We look for the biaxial strain in the (10-10) plane at which ZnS (P6_3mc) has a density of 4.390 g/cm³. A result within 0.009 g/cm³ of this counts as a match. All runs use PBEsol in VASP 6.6.1. Only the following settings are open to us for calculations: -3.6, -2.4, -1.2 and 0 %. Any answer must come from one of these.

As a starting point we choose 0 %, and the calculation gives 4.206 g/cm³. Let us use what we know from physics. The current value is too low, and stretching a crystal usually lowers its density. That points us toward -1.2 %, and the calculation gives 4.264 g/cm³. A straight line through the last two runs reaches the target at about -3.8 %. The nearest setting available is -3.6 %, and it gives 4.384 g/cm³. This is close enough to the target of 4.390 g/cm³, so the search ends after three runs.

To keep track of the steps, all runs are collected here in the order they were carried out.

```
strain (%),density (g/cm³)
0,4.206
-1.2,4.264
-3.6,4.384
```